For Pt3Te2SeS3 (single layer), the biaxial strain in its plane is adjusted until the film height comes to 2.672 Å, within 0.009 Å. The film height is calculated with PBE in Quantum ESPRESSO. Runs are available only at -1, 0, +1 and +2 %.

The first run, at -1 %, gives 2.736 Å. The starting setting was the most extreme one available. Its value exceeded the target. Settings on the far side do not exist, so the search moved the other way. With 0 %, the value is 2.691 Å. The result is closer but not yet there. A run further on, at +1 %, gives 2.647 Å. The settings 0 % and +1 % are neighbours. The target of 2.672 Å lies between their results. Neither result is within the tolerance. The closer one is 0 %, with 2.691 Å. A straight line between the two results reaches the target at about +0.4 %.